### Candidates among crystals of space group I4/mmm for a required Fermi velocity

Among 8 crystals of space group I4/mmm, the one with a Fermi velocity of 11.0 ×10⁵ m/s, within 0.3 ×10⁵ m/s, was sought. The Fermi velocity was calculated for one candidate at a time with AM05 in Elk 10.4.9. Before the present calculations, all structures had been relaxed using r2SCAN. For all candidates, the mean atomic mass is known in advance, as listed below.

```
candidate  mean atomic mass (u)
V2Ga                         57
V2Al                         43
Sn                          119
V2In                         72
V2Sn                         74
VSi2                         36
ScCu2                        57
GaCu2                        66
```

Earlier results for crystals of space group I4/mmm show that those with a higher mean atomic mass mostly have a higher Fermi velocity. This relation was used to guide the choice of candidates.

A value of 2.6 ×10⁵ m/s was obtained for the first candidate, V2Ga. A crystal with a higher mean atomic mass was needed after this low value, and Sn, at 119 u, was calculated, giving 15.2 ×10⁵ m/s. The target having been exceeded, V2Sn was chosen for its lower mean atomic mass of 74 u. Its calculation gave 3.2 ×10⁵ m/s. The search was concluded without a match. On the basis of the results obtained and the rule by which the search was guided, the sought crystal would be expected to have a mean atomic mass between 74 u and 119 u, but none of the remaining untried candidates falls in that range. The closest value found was that of Sn, at 15.2 ×10⁵ m/s.